## The pressure that brings SbTe3 (R3m) to a chosen Fermi velocity

At what pressure does the Fermi velocity of SbTe3 (R3m) reach 9.1 ×10⁵ m/s, within 0.1 ×10⁵ m/s? Calculations with PBE in VASP answer the question. Before these calculations, the structures had already been relaxed with PBEsol. The calculations could be run only at 0, 2, 4 and 8 GPa.

A first run at 2 GPa returns 8.0 ×10⁵ m/s. Too low, then. One point alone does not reveal the direction, so the next run is at 4 GPa. It returns 8.2 ×10⁵ m/s.

The value moved toward the target but did not reach it. The next run, at 8 GPa, goes further. It gives 9.1 ×10⁵ m/s. This meets the target closely enough, and the search ends.